I want the pressure at which the static permittivity of AgCl (rock salt) reaches 9.52, within 0.20. I calculate it with PBE in Quantum ESPRESSO. I can only run the calculation at 0, 2, 4, 6 and 8 GPa.

I begin with 0 GPa and get 15.34. I started at one end of the available settings and the value was too high. Every remaining setting lies on one side. With 2 GPa the value is 12.35. The last two points, joined by a straight line, put the target near 3.9 GPa. Closest available: 4 GPa. It gives 10.91. A linear estimate gives about 5.9 GPa. I take 6 GPa, the nearest setting, and get 10.07. A straight line through the last two runs reaches the target at about 7.3 GPa. The nearest setting available is 8 GPa, which gives 9.52. That meets the target of 9.52, and I end the search.